Setting the band gap of SrO (rock salt) by biaxial strain in the (001) plane

This memo records a search for the biaxial strain in the (001) plane at which SrO (rock salt) has a band gap of 6.76 eV, within 0.01 eV, using GLLB-SC in GPAW 26.7.0. Before these calculations, all structures had been relaxed with PBEsol. Only the settings 0, +0.75, +1.5 and +2.25 % can be run.

A first calculation at 0 % returns 6.94 eV.
The extreme setting used first gave a value above the target, so the search continues on one side only, with +1.5 %. The result is 6.81 eV.
Drawing a straight line through the last two points puts the target near +2.08 %. The run at +2.25 %, the closest available setting, gives 6.76 eV.
This is within tolerance of the target, and the search ends.